For Sc3GaN4 (I4/mmm), the thickness of a film with (100) faces giving a minimum direct gap of 0.85 eV within 0.02 eV is searched for, using LDA as implemented in CP2K 2026.2. The calculations were carried out on structures that had already been relaxed with PBE. The settings considered here are restricted to 4.5, 6.7, 9 and 11.2 Å.

The search is begun at 11.2 Å, where 0.82 eV is found. The first calculation used the setting at one end of the range and gave a value below the target. The search was accordingly restricted to the remaining side, where 6.7 Å yielded 0.96 eV. Since the target is bracketed by the runs at 6.7 Å and 11.2 Å, an intermediate setting, 9 Å, is chosen. It yields 0.86 eV. This lies within the tolerance, and the search was concluded after three runs.